# Identifying a crystal with a prescribed electron affinity among films that contain silicon

We searched among 15 films that contain silicon for one with an electron affinity of 2.885 eV, within 0.070 eV, calculating the electron affinity with r2SCAN in the unnamed plane-wave code for one candidate at a time. Structural relaxation had been carried out separately with PBEsol before the properties were computed.

Values of the band gap for all candidates are available from earlier calculations and are listed below.

```
candidate         crystal structure                     film  band gap (eV)
Si3GeC(010)                      Cm                    3.5 Å          1.005
TaSi3C4(11-20)                 P3m1                    6.3 Å          0.687
Si2Ge3Sn(11-20)                P3m1          6.1 Å, H-capped          1.705
HfSiC2(11-20)                     –  10 Å, Hf at the surface          1.027
Si5Ge4C(100)                   Imm2                    3.7 Å          0.843
SiGe(010)                      C2/c         11.8 Å, H-capped          1.187
Hf2VSi3C6(11-20)                  –   10 Å, V at the surface          0.563
SiO2(010)                    Pna2_1                    7.0 Å          4.238
Si2Ge4Sn3C(100)                Imm2                    4.0 Å          0.524
Y2Sc2Si3(11-20)               P-6m2                    4.7 Å          0.170
Si4GeC(11-20)                  P3m1                    3.6 Å          0.735
TiSiN2O(010)                     Cc                    8.7 Å          2.099
Si9C(11-20)                     R3m                    3.7 Å          0.769
HfSiO4(100)                  Pmn2_1                    6.0 Å          4.580
SiGe2Pb(11-20)                 P3m1                    4.2 Å          0.489
```

Among films that contain silicon, earlier results indicate that a larger band gap is mostly accompanied by a smaller electron affinity. This relation was used to select the next candidate. The search started with Si2Ge4Sn3C(100), whose electron affinity comes out as 4.282 eV. This is above the target, so we turned to a crystal with a larger band gap, namely SiO2(010) (4.238 eV), which gives 4.072 eV. As the value lies above the target, the search continued with HfSiO4(100), which has a larger band gap of 4.580 eV and gives 2.865 eV. This candidate is accordingly the crystal in question, which brought the search to an end.